Finding a target mean nearest-neighbour distance among crystals of space group Pnma

We look for a crystal with a mean nearest-neighbour distance of 2.3223 Å, within 0.0200 Å. There are 8 crystals of space group Pnma to choose from. Each candidate is calculated on its own, with PBEsol in VASP. The table below lists the known mean atomic mass of each candidate.

| candidate | mean atomic mass (u) |
|---|---|
| WAsO5 | 48.4 |
| CuSbS2 | 62.4 |
| Ba2CdTe3 | 128.3 |
| Co2As | 64.3 |
| Li2S | 15.3 |
| ZrIn | 103.0 |
| RhGe | 87.8 |
| CuAgS | 67.8 |

This rule holds for crystals of space group Pnma in earlier results: if the mean atomic mass is higher, the mean nearest-neighbour distance is mostly larger too. It guides the search.

For Co2As, the first candidate, the mean nearest-neighbour distance is 2.2955 Å. The result is too low, so we go to a higher mean atomic mass. The next candidate is CuAgS (mean atomic mass 67.8 u). We get 2.3070 Å. This value is close enough to 2.3223 Å. We have found our crystal.